At which pressure does the density of ScSb (rock salt) reach 5.793 g/cm³, within 0.020 g/cm³? Calculations with PET-OMAD-S in UPET 0.3.1 answer this. Runs are possible only at 0, 1.5, 3 and 4.5 GPa.

The first run, at 4.5 GPa, gives 6.000 g/cm³.

So far the value is too high. It is known that pressure raises the density. This points to 1.5 GPa as the next setting. The result is 5.787 g/cm³.

This lies within the tolerance. The search ends after two runs.